I looked for the biaxial strain in the (001) plane at which the density of NaLi2CuO2 (I4mm) comes to 3.062 g/cm³, within 0.010 g/cm³, using PBEsol in Quantum ESPRESSO. We can only run the calculations at -3, -1.5, 0, +1.5 and +3 %.

Run one, at 0 %: 3.186 g/cm³. The value so far is too high. Since stretching a crystal usually lowers its density, the next run was +3 %, which gave 3.064 g/cm³. That is close enough to 3.062 g/cm³, so no further runs are needed.